The aim here is to find the biaxial strain in the (010) plane for which Al3InO6 (Cm) has a volume per atom of 11.26 Å³, within 0.02 Å³, using MACE-MPA-0 calculations in MACE 0.3.16. Runs are limited to 0, +0.8, +1.6 and +2.4 %, and no intermediate settings are available.

The initial calculation at 0 % yields 10.88 Å³. Physically, stretching a crystal usually gives it more volume. As the value so far is too low, the next run was made with +0.8 %, which yields 11.01 Å³.

Drawing a straight line through the two most recent points gives about +2.34 % for the target. The closest setting we can use is +2.4 %, and it yields 11.27 Å³. With this, the target of 11.26 Å³ is met within the tolerance, and the search stops here.